Which pressure gives Li8PtO6 (R-3) a lattice parameter c of 14.6861 Å, within 0.0200 Å? Runs with PBEsol in VASP 6.6.1 settle the question. Calculations are available only at the following settings: 0, 2.5, 5 and 10 GPa.

At 0 GPa, the first run yields 14.9325 Å. It is known that pressure usually shortens the lattice parameters. As the value is too high, the search moves to 2.5 GPa and obtains 14.7990 Å. A straight line through the last two runs reaches the target at about 4.6 GPa. The nearest available setting, 5 GPa, gives 14.6798 Å. This is within the tolerance, which ends the search after three runs.